Finding the strain along [001] under uniaxial stress that gives RuSnPb2O6 (I4/m) the uniaxial stress we want

I searched for the strain along [001] under uniaxial stress at which the uniaxial stress of RuSnPb2O6 (I4/m) is -1.78 GPa, give or take 0.30 GPa, using PBEsol in Quantum ESPRESSO 7.5. Keep in mind that the calculations can only be done at -1.6, -0.8, +0.8 and +1.6 %.

I started at +0.8 %, which gave 1.54 GPa. With the current value too high, and given that more stretching needs more tensile stress, the sensible next step was -1.6 %. It produced -3.45 GPa. A straight line through the last two runs reaches the target at about -0.80 %. The nearest setting available is -0.8 %, which gave -1.66 GPa. That was close enough, so the search ended after three runs.